Screening crystals of space group P2/m by density of states near the Fermi level

The question is which of 16 crystals of space group P2/m has a density of states near the Fermi level of 1.4 states/eV per atom, within 0.1 states/eV per atom. The density of states near the Fermi level is calculated with PBE in VASP, one candidate at a time. The following table gives, for each candidate, the mean nearest-neighbour distance obtained in earlier calculations.

| candidate | mean nearest-neighbour distance (Å) |
|---|---|
| LiV2AgO4 | 1.9816 |
| Al3In3Ni4 | 2.4794 |
| HfMo3N4 | 2.1947 |
| ScNb3 | 2.8550 |
| Li4FeCuO4 | 1.9443 |
| Hf2TiVN4 | 2.1808 |
| CaGa2C2 | 2.1204 |
| Al5Co2Ru3 | 2.5264 |
| MgPbB4C4 | 1.7826 |
| ZnFe6Ge | 2.4694 |
| Cu3AuSn4 | 2.6644 |
| FeNi2Pt | 2.5913 |
| TiTaMo2 | 2.7250 |
| AgAuB4C4 | 1.6897 |
| TiTaAl2 | 2.8378 |
| CoCu2Pt | 2.6053 |

Among crystals of space group P2/m, a larger mean nearest-neighbour distance has generally gone together with a higher density of states near the Fermi level in earlier results, which helps to decide which candidate to try. The search opens with LiV2AgO4, for which the result is 0.6 states/eV per atom. To bring the result up, a crystal with a larger mean nearest-neighbour distance is needed, and Cu3AuSn4, with a mean nearest-neighbour distance of 2.6644 Å, gives 0.3 states/eV per atom. The result for Cu3AuSn4 moved away from the target, against the rule of thumb, so the mean nearest-neighbour distance is clearly not all that counts. The search continues nonetheless. As the result is too low, the search moves to a larger mean nearest-neighbour distance and takes TiTaAl2 (2.8378 Å), which comes out at 0.9 states/eV per atom. That is too low, so a crystal with a larger mean nearest-neighbour distance is chosen next: ScNb3, whose mean nearest-neighbour distance is 2.8550 Å. It gives 1.4 states/eV per atom. The value is close enough to the target of 1.4 states/eV per atom, so the search ends with this crystal.